Finding the biaxial strain in its plane that gives Bi3SbTe6 (single layer) the band gap we want

The question here is simple: which biaxial strain in its plane gives Bi3SbTe6 (single layer) a band gap of 1.48 eV, to within 0.01 eV? We answer it step by step with GLLB-SC calculations in GPAW. The crystal structures used here had already been relaxed with PBEsol, which is a different method. Runs are possible at 0, +0.5, +1 and +2 %, and at no other settings in between or beyond these.

Starting at 0 %, we obtain 1.61 eV. Our first run sat at one end of the range of settings, and the value it gave was too high. The only way forward is towards the other end, so we try +1 % next and obtain 1.48 eV. That falls within the tolerance, and the search is complete.